The question was which of 14 crystals that contain chlorine had an effective hole mass of 1.69 mₑ, within 0.04 mₑ. We calculated the effective hole mass one candidate at a time, with r2SCAN+D4 in VASP. The table below gave the band gap for every candidate, taken from earlier calculations.

| candidate | structure | band gap (eV) |
|---|---|---|
| BaClF | P4/nmm | 5.943 |
| Zn3Bi2S2Cl8 | C2/m | 3.038 |
| Ag2ICl | P4mm | 1.812 |
| KCl | rock salt | 5.875 |
| Cd3Bi2S2Cl8 | C2/m | 3.042 |
| Hg3Bi2S2Cl8 | C2/m | 3.371 |
| Bi2SeSCl2 | Pmc2_1 | 2.128 |
| Bi4Se3SCl4 | Pm | 2.022 |
| Mg3Bi2S2Cl8 | C2/m | 2.254 |
| Cu2ICl | P4mm | 1.426 |
| BiCl | C2/m | 0.748 |
| BiSCl | Pnma | 2.183 |
| K4ICl3 | Pm-3m | 5.245 |
| K4BrCl3 | Im-3m | 5.530 |

Earlier results for crystals that contain chlorine showed that those with a larger band gap mostly had a larger effective hole mass. We used that to guide the choice. The first candidate was Cu2ICl, and its effective hole mass came out as 0.87 mₑ. That was too low, so the next crystal had a larger band gap. It was Hg3Bi2S2Cl8, with 3.371 eV, and it gave 1.60 mₑ. Since the result was below the target, we moved to a larger band gap and took K4ICl3 (5.245 eV), which gave 1.35 mₑ. The result for K4ICl3 moved away from the target, against the rule of thumb, so band gap was not all that mattered. We went on with the search. With the result below the target, we chose KCl, which had a larger band gap at 5.875 eV, and got 1.70 mₑ. This was the crystal we wanted, so we stopped there.